We look for the biaxial strain in the (001) plane at which the mean nearest-neighbour distance of NbN (I4_1md) reaches 2.1834 Å, within 0.0020 Å, using r2SCAN in VASP. The available settings are -2.25, -1.5, -0.75 and 0 %, and runs are limited to these.

The first run, at 0 %, gives 2.2194 Å. So far the result is too high. Given that stretching a crystal usually moves its atoms apart, -0.75 % is the natural next step, and it gives 2.2069 Å. The linear estimate from the last two runs is about -2.16 %. At -2.25 %, the nearest setting available, the result is 2.1832 Å. That is close enough to the target of 2.1834 Å, and the search stops here.